**Finding the strain along [0001] under uniaxial stress at which CuPt (R-3m) reaches a wanted volume per atom**

The task is to find the strain along [0001] under uniaxial stress that brings the volume per atom of CuPt (R-3m) to 14.065 Å³ within 0.020 Å³. I use PBE in Quantum ESPRESSO for each run. Only the following settings can be computed: 0, +1.5, +3 and +4.5 %.

The first run, at 0 %, gives 13.948 Å³. +3 % is the next setting I try, because the value is too low and stretching a crystal usually gives it more volume. It yields 14.161 Å³. I draw a straight line through the last two results. It meets the target near +1.6 %, so I run at +1.5 %, the closest setting, and get 14.053 Å³. I am now within the tolerance of the target and stop after three runs.

Here is the full list of runs, kept in the order I ran them.

| strain (%) | volume per atom (Å³) |
|---|---|
| 0 | 13.948 |
| 3 | 14.161 |
| 1.5 | 14.053 |